# Finding the strain along [001] under uniaxial stress that gives BaZrO3 (cubic perovskite) the wanted volume per atom

Calculations with GPAW at the PBE level are employed to determine the strain along [001] under uniaxial stress at which the volume per atom of BaZrO3 (cubic perovskite) equals 15.206 Å³ within 0.010 Å³. Calculations are available only at 0, +0.75, +1.5 and +2.25 %, so the answer has to be drawn from these settings.

The search begins at +2.25 %, where the result is 15.272 Å³. The result so far was too high, and since stretching a crystal usually gives it more volume, the next run used +0.75 %, which gave 15.140 Å³.

A linear estimate based on the two latest runs gives roughly +1.50 %, and the calculation at the closest available setting, +1.5 %, returns 15.206 Å³. Since this meets the target of 15.206 Å³ within the tolerance, the search ended here, having required three runs in all.